I looked for the pressure at which AlRh (CsCl type) has a Fermi velocity of 5.261 ×10⁵ m/s, within 0.010 ×10⁵ m/s. The runs used PBEsol in Quantum ESPRESSO. Keep in mind that the settings are limited to 0, 1.5, 3 and 6 GPa.

First I tried 3 GPa. The result was 5.140 ×10⁵ m/s. That was below the target, and one run can't show the direction. A second run at 0 GPa gave 5.013 ×10⁵ m/s. A straight line through the two latest results hits the target near 5.9 GPa. The nearest setting is 6 GPa, and there the result was 5.262 ×10⁵ m/s. This lies within the tolerance of the target. The search took three runs.